Looking among crystals that contain cadmium for a given longitudinal speed of sound

Among 13 crystals that contain cadmium, I want the one whose longitudinal speed of sound comes to 4.4 km/s within 0.1 km/s. The longitudinal speed of sound is calculated with PET-OMat-S in UPET, candidate by candidate. Earlier calculations give the following volume per atom for the candidates:

| candidate | structure | volume per atom (Å³) |
|---|---|---|
| Cd4TeS3 | P-43m | 28.5 |
| CdSnPbS3 | P3m1 | 24.2 |
| Cd6Mo | Fm-3m | 22.1 |
| BeCd5Te4Se2 | P3m1 | 31.8 |
| Cd2HgSeS2 | P3m1 | 27.6 |
| Mg3ZnCd2Te6 | P31m | 34.2 |
| Cd5PbS6 | C2/m | 21.9 |
| CdPb3Te3Se | Pmmm | 32.4 |
| RbKCd2F6 | Fm-3m | 18.1 |
| CdAg2HgAs2S6 | P1 | 23.6 |
| Zn6Cd2TeSeS6 | Pm | 23.2 |
| CdCuO2 | P4/mmm | 11.9 |
| CdSnN2 | P-4m2 | 16.1 |

I go by a trend from earlier results for crystals that contain cadmium: the ones with a larger volume per atom mostly have a lower longitudinal speed of sound.

The first crystal I calculate is CdPb3Te3Se, with a longitudinal speed of sound of 2.9 km/s.

Below target, so I go to Cd5PbS6, with a smaller volume per atom of 21.9 Å³, and get 4.1 km/s.

Linear estimate: a volume per atom of about 19.3 Å³. Among the remaining crystals RbKCd2F6 comes closest at 18.1 Å³. It gives 4.4 km/s.

The search ends with RbKCd2F6 at 4.4 km/s, in three runs.